I wanted one of 11 crystals of space group P6/mmm with an elastic constant C12 of 52.13 GPa, within 3.00 GPa. The candidates were calculated one by one with MACE-MPA-0 in MACE. The table below lists the volume per atom of each candidate, as known from earlier calculations.

```
candidate	volume per atom (Å³)
SrGa2	26.090
MgGa6Fe6	14.069
CdRe3Ge2	18.200
MgCo6Si6	11.944
GdAg3Si2	19.364
VCo6Si6	11.600
MnB2	7.145
CaZrNi6Si4	13.616
TaB2	9.221
In2Ni3Sn	17.480
TlSb2	29.774
```

The earlier results for crystals of space group P6/mmm point to a trend: a larger volume per atom mostly goes along with a lower elastic constant C12. That's what guides the choice here.

Starting with CdRe3Ge2, the calculated elastic constant C12 is 125.71 GPa. Since the result is above the target, I picked a crystal with a larger volume per atom, TlSb2 with 29.774 Å³, and got 53.42 GPa. TlSb2 comes out at 53.42 GPa, which is close enough to 52.13 GPa. The search took two runs.